The mean nearest-neighbour distance of LiAlO2 (P4_12_12) is to reach 1.755 Å, within 0.002 Å, by choice of the thickness of a film with (001) faces. Runs use rigid-ion Morse in LAMMPS. Runs are possible only at the following settings: 4.7, 7.8, 11 and 14.1 Å.

At 11 Å the result is 1.750 Å.

Too low, with no direction known from one run. A second run at 14.1 Å yields 1.756 Å. This is within the tolerance. The search is complete after two runs.